# Finding the biaxial strain in the (110) plane that gives Cd2SiSnP4 (I-4) a chosen in-plane stress

We want the in-plane stress of Cd2SiSnP4 (I-4) to come to −3.30 GPa, within 0.30 GPa, and ask which biaxial strain in the (110) plane achieves this. The answer comes from PBEsol calculations in VASP. Only the settings -2.4, -1.2, +1.2 and +2.4 % are open to calculation, and no values in between can be tried.

Starting at −1.2 %, we find −1.63 GPa. So far the value is too high. Physics gives a clear hint here: more stretching needs more tensile stress. Following that hint, we move to −2.4 % and obtain −3.26 GPa. This is within the tolerance, and the search ends here after two runs.